**Which biaxial strain in the (001) plane gives Ba2LaCu3O7 (Pmmm) the volume per atom we want?**

The goal is to find the biaxial strain in the (001) plane that brings the volume per atom of Ba2LaCu3O7 (Pmmm) to 13.902 Å³, with a tolerance of 0.030 Å³. Each run is a PET-MAD-S 1.6 calculation in UPET. Keep in mind that runs exist for 0, +1, +2 and +3 % only.

The first run, at 0 %, gives 13.721 Å³. At this point the result is too low, and stretching a crystal usually gives it more volume. The search therefore continues with +2 %, which yields 14.067 Å³. From a straight line through the last two points, the target should lie near +1.0 %. The closest setting we can use is +1 %, and there the result is 13.888 Å³. We are within the tolerance now, so the search stops here after three runs.